**Choice of biaxial strain in the (001) plane for a target volume per atom of Hf3Ti2TaN6 (C2/m)**

The aim is to find the biaxial strain in the (001) plane at which the volume per atom of Hf3Ti2TaN6 (C2/m) reaches 10.606 Å³, within 0.030 Å³. Calculations with PBEsol in VASP 6.6.1 are used. Runs can be made at -4.5, -3, -1.5 and 0 % and at no other settings.

A first run at −1.5 % gives 10.382 Å³. As the value is too low and stretching a crystal usually gives it more volume, the next run uses 0 %. The result is 10.593 Å³. This lies within the tolerance, and the search is complete.